At what biaxial strain in the (001) plane does the in-plane stress of PbTe (rock salt) reach −1.54 GPa within 0.30 GPa? Runs with PBEsol in VASP settle this. Calculations are available only at -2, -1, +1 and +2 %, so the answer must be chosen from these settings.

Starting at +1 % gives 1.21 GPa. Because more stretching needs more tensile stress, a value that is too high calls for a move to −2 %. That setting gives −2.98 GPa. A linear estimate from the last two results puts the target at about −1.0 %, so the run is made at −1 %, the closest setting available, and gives −1.39 GPa. This agrees with the target of −1.54 GPa within the tolerance, so the search ends after three runs.